# Finding the pressure that gives GaTe (P6_3/mmc) a chosen lattice parameter a

Our goal: tune the pressure until the lattice parameter a of GaTe (P6_3/mmc) comes to 3.9892 Å, to within 0.0100 Å. Each run is a rev-vdW-DF2 calculation done in VASP. The list of possible settings is short: 0, 2, 4, 6 and 8 GPa. Nothing outside that list can be run.

We begin at 6 GPa, which gives 3.9379 Å. The value so far is too low. We know that pressure usually shortens the lattice parameters, so the next setting should be on the side this points to. That is 2 GPa, and it gives 4.0389 Å. Putting a straight line through the last two results puts the target at roughly 4.0 GPa. The closest setting is 4 GPa, and there we get 3.9843 Å. That falls within the tolerance, so we are done.